This search covers 9 films that contain silicon. The target is a density of states near the Fermi level of 0.369 states/eV per atom, within 0.010 states/eV per atom, calculated with r2SCAN in the unnamed code for one candidate at a time.

The table below lists the mean nearest-neighbour distance for each candidate, taken from earlier calculations.

| candidate | crystal structure | film | mean nearest-neighbour distance (Å) |
|---|---|---|---|
| BaPtSi3(100) | I4mm | 4.4 Å | 2.615 |
| Ni9Si16Ge2(311) | – | 15 Å, Ge at the surface | 2.290 |
| Ni9Si16Sn2(311) | – | 15 Å, Sn at the surface | 2.292 |
| ThAu2Si2(100) | I4/mmm | 4.3 Å | 2.613 |
| ThOsSi3(100) | I4mm | 10.5 Å | 2.501 |
| PtSi(110) | Pnma | 7.6 Å | 2.357 |
| TiSi(110) | Pnma | 7.9 Å | 2.440 |
| NiSi2(311) | fluorite | 9.8 Å | 2.286 |
| Al2Ni9Si16(311) | – | 15 Å, Al at the surface | 2.284 |

Previous calculations on films that contain silicon show a tendency for the density of states near the Fermi level to be higher when the mean nearest-neighbour distance is larger, and this informs the selection.

First, Al2Ni9Si16(311) is calculated, giving 0.299 states/eV per atom.

The value lies below the target. The next candidate has a larger mean nearest-neighbour distance: PtSi(110), at 2.357 Å, which gives 0.325 states/eV per atom.

From a straight line through the last two points, a mean nearest-neighbour distance of about 2.481 Å is expected to meet the target. ThOsSi3(100) comes closest at 2.501 Å and gives 0.374 states/eV per atom.

This crystal fulfils the requirement. No further candidates are examined.